The aim is to find the biaxial strain in the (10-10) plane at which the density of NaNbS2 (P6_3/mmc) reaches 4.139 g/cm³, within 0.020 g/cm³. This is determined by a series of PBE calculations in VASP 6.6.1. Calculations are available only at the following settings: -3, -1.5, 0, +1.5 and +3 %.

The search begins at +3 %, where the result is 3.959 g/cm³. So far the value is too low. It is known that stretching a crystal usually lowers its density. The search therefore moves to 0 %, and the result is 4.140 g/cm³. This value satisfies the tolerance, and the search therefore ends. Interpolating between the calculated points, the setting for exactly 4.139 g/cm³ is estimated at about +0.02 %.